In this example we want to find the biaxial strain in the (0001) plane at which the minimum direct gap of Bi2Te3 (R-3m) comes to 0.20 eV, within 0.01 eV. We answer this with calculations using PBE+D3(BJ) in VASP 6.6.1. Only -2, -1, 0 and +1 % are available as settings for the runs, and any answer must be chosen from among them.

The first run is made at 0 % and gives a value of 0.25 eV. The value is above the target. Since one run does not show the direction, we try -1 % next and get 0.31 eV. From a linear estimate based on the latest two runs, the target should be reached at about +0.8 %. We choose +1 % as the nearest setting and obtain 0.20 eV. The result lies within the tolerance, which means the search is finished. Reaching 0.20 eV took three runs.